Memo: share of Zr replaced by Hf needed to reach a target lattice parameter a for ZrSe2 (Pca2_1)

To find the share of Zr replaced by Hf that brings the lattice parameter a of ZrSe2 (Pca2_1) to 6.6507 Å (within 0.0020 Å), a series of PBEsol calculations was run in GPAW 26.7.0. Runs are available only at 0, 25, 50, 75 and 100 %.

First, at 25 %: 6.6550 Å. Since the value is too high and the direction is not yet known, a second run was made at 0 %. It gives 6.6647 Å. The last step went the wrong way, so 50 %, on the other side, is next. It gives 6.6437 Å. Result of the search: no setting found. The target, 6.6507 Å, falls between the values for the neighbouring settings 25 % and 50 %, and neither is close enough. 25 % is nearer, at 6.6550 Å. Interpolating linearly, the target would be reached at about 35 %.